I search for the biaxial strain in its plane that gives GeSnSe2 (single layer) a minimum direct gap of 0.866 eV (tolerance 0.010 eV), calculating with PBEsol+SOC in VASP 6.6.1. Structure relaxation was done earlier, with PBEsol. The settings available to me are 0, +1, +2 and +4 %, and no others.

The first setting I try is +2 %. Result: 1.021 eV. The value is above the target, but one point is not enough to know which way to go. At +1 % I get 0.947 eV. From a straight line through the last two runs the target should lie at about -0.1 %. At 0 %, the closest I can use, I get 0.873 eV. That is within the tolerance, so I stop here after three runs.